Selection of a crystal from crystals that contain oxygen by its density

Using PBEsol in VASP, we compute the density of 13 crystals that contain oxygen one by one until a candidate reaches 4.213 g/cm³ within 0.200 g/cm³.

We list the known mean atomic mass of the candidates below.

<table>
<tr><th>candidate</th><th>structure</th><th>mean atomic mass (u)</th></tr>
<tr><td>TiNbO4</td><td>Pmma</td><td>34</td></tr>
<tr><td>SrMg2CO</td><td>P3m1</td><td>33</td></tr>
<tr><td>Na2ZnPbO4</td><td>C222_1</td><td>48</td></tr>
<tr><td>Ti2AlO4</td><td>spinel</td><td>27</td></tr>
<tr><td>InCuO2</td><td>P6_3/mmc</td><td>53</td></tr>
<tr><td>V2Cd2O7</td><td>C2/m</td><td>40</td></tr>
<tr><td>Ti2FeSeO3</td><td>Cm</td><td>40</td></tr>
<tr><td>KNbO3</td><td>R3m</td><td>36</td></tr>
<tr><td>MgCuO2</td><td>Pmn2_1</td><td>30</td></tr>
<tr><td>ZrHf3O8</td><td>P-43m</td><td>63</td></tr>
<tr><td>BiSbO4</td><td>P2_1/c</td><td>66</td></tr>
<tr><td>Li2NbCo3O8</td><td>R-3m</td><td>29</td></tr>
<tr><td>Sc3InO6</td><td>R-3</td><td>35</td></tr>
</table>

Among crystals that contain oxygen, earlier results indicate that the mean atomic mass and the density mostly rise together, with a higher mean atomic mass pointing to a higher density. This guides the search.

The search begins with Li2NbCo3O8, which yields 5.155 g/cm³. Since the result is too high, the next candidate has a lower mean atomic mass. Ti2AlO4 (27 u) gives 4.386 g/cm³. This crystal is therefore the one we look for, and the search ends.